For TaN (WC type), find the share of N replaced by C that gives a mean nearest-neighbour distance of 2.271 Å, within 0.002 Å. Method LAK, program VASP 6.6.1. Runs are possible only at 0, 33.3, 66.7 and 100 %.

Run 1, at 100 %, gives 2.286 Å. With the first run at an end of the range and its value too high, only one direction is left. Running 66.7 % gives 2.270 Å. The target of 2.271 Å is met within tolerance, so the search stops here.